## Finding the biaxial strain in the (11-20) plane that gives Si4SnC5 (R3m) a chosen mean nearest-neighbour distance

We want to know at which biaxial strain in the (11-20) plane the mean nearest-neighbour distance of Si4SnC5 (R3m) comes to 1.9268 Å, allowing a deviation of 0.0020 Å. Calculations with PET-OMAD-S+D3(BJ) in UPET give the answer. The runs can only be made at the following settings: 0, +1.2, +2.4 and +3.6 %.

The first run, at 0 %, gives 1.8943 Å. At this point the value is too low. It is known that stretching a crystal usually moves its atoms apart, so the search moves to +1.2 %. The result there is 1.9101 Å. Following a straight line through the last two points, the target should lie near +2.5 %. So the next run is at +2.4 %, the closest setting, and gives 1.9265 Å. That is close enough to 1.9268 Å, and no further runs are needed.